Looking through crystals of space group P3m1 for the right elastic constant C44

Among 13 crystals of space group P3m1, we are looking for an elastic constant C44 of 45 GPa, within 2 GPa, calculating one candidate after another with PET-OMAD-S+D3(BJ) in UPET.

From previous calculations we know the volume per atom for every candidate. Here they are:

```
candidate,volume per atom (Å³)
AlGaIn4As6,25.6
Al2Ga2Te2SeS,25.1
Mg6TeSe3S2,25.1
Al3AsPN,17.1
Ga2AsP,20.7
Zn6TeSe3S2,21.5
ScInN2,14.5
Sc5In3N8,13.4
Ga5In3N8,12.7
AlGaIn4P6,23.0
W2Mo2TeS7,17.2
ScGa5N6,11.6
AlGaIn4N6,13.7
```

We lean on earlier results for crystals of space group P3m1, in which a larger volume per atom mostly goes together with a lower elastic constant C44.

Our first calculation, for Al3AsPN, gives 37 GPa.

That is too low, so we moved to a crystal with a smaller volume per atom: ScInN2, at 14.5 Å³. It gives 44 GPa.

This crystal meets the target of 45 GPa, which completes the search.